# Choosing the pressure for a wanted density of ZrH2 (I4/mmm)

Aim: find the pressure at which ZrH2 (I4/mmm) has a density of 6.075 g/cm³, within 0.030 g/cm³, using LDA in ABINIT 10.8.3. Settings are limited to 0, 5, 10 and 15 GPa.

At 0 GPa, the first run gives 5.882 g/cm³. The value so far is too low. Since pressure raises the density, the next run uses 5 GPa, which gives 6.076 g/cm³. This is within tolerance of the target, so the search ends. Exactly 6.075 g/cm³ would lie at about 4.97 GPa, interpolated between runs.